Matching a wanted density of states near the Fermi level within crystals of space group Cm that contain copper

Among 9 crystals of space group Cm that contain copper, one with a density of states near the Fermi level of 0.95 states/eV per atom, within 0.02 states/eV per atom, is sought. Calculations use PBEsol in CP2K, for one candidate at a time. The mean atomic mass of each candidate is already known. The table lists it.

| candidate | mean atomic mass (u) |
|---|---|
| Al5NiCu | 36.7 |
| Co2CuAg | 72.3 |
| Co2CuPt | 94.1 |
| Al5CoCu | 36.8 |
| InCo2Cu | 74.1 |
| Al4Ni4CuIr | 59.8 |
| Al5CuPt | 56.2 |
| Al5CuIr | 55.8 |
| Cd2Cu2SeS3 | 65.9 |

Among crystals of space group Cm that contain copper, earlier results link a higher mean atomic mass to a higher density of states near the Fermi level in most cases. This guides the search.

1. For Al5CuIr, the first candidate, the density of states near the Fermi level is 0.33 states/eV per atom.
2. Too low. The next candidate should have a higher mean atomic mass. Co2CuPt, at 94.1 u, gives 1.10 states/eV per atom.
3. The result is too high. We turn to a lower mean atomic mass and choose InCo2Cu (74.1 u). It yields 0.96 states/eV per atom.

This is the crystal that was sought.